The question here is at which strain along [0001] under uniaxial stress the volume per atom of ScTiC2 (R-3m) reaches 11.36 Å³, within 0.01 Å³. It is answered with PBE calculations in SIESTA. For this question the available runs cover -2, -1, 0, +1 and +2 % only.

The first run, at +2 %, gives 11.51 Å³. So far the result is too high. It is known that stretching a crystal usually gives it more volume, so +1 % is the natural next step, and it gives 11.46 Å³. A linear estimate from the last two results puts the target near −1.0 %, so the next run is at −1 %, the closest setting available, and gives 11.36 Å³. The result lies within the allowed deviation from the target, so the search ends after three runs.

The table that follows lists each of these runs in turn, in the order they were made.

```
strain (%),volume per atom (Å³)
2,11.51
1,11.46
-1,11.36
```